Finding the biaxial strain in the (001) plane at which AlP (zinc blende) reaches a target minimum direct gap

We sought the biaxial strain in the (001) plane at which the minimum direct gap of AlP (zinc blende) reaches 2.744 eV, within 0.020 eV, using RPBE calculations in GPAW 26.7.0. Only the settings -1, 0, +1 and +2 % are accessible in the present set of runs.

Starting from 0 %, we obtain 3.029 eV. This is too high. Since one run does not show which direction to take, a second run was made at −1 %, giving 3.085 eV. That step moved away from the target. Reversing direction to +2 % yields 2.734 eV. Since this result is within the tolerance, no further runs were needed. In total, the search took three runs.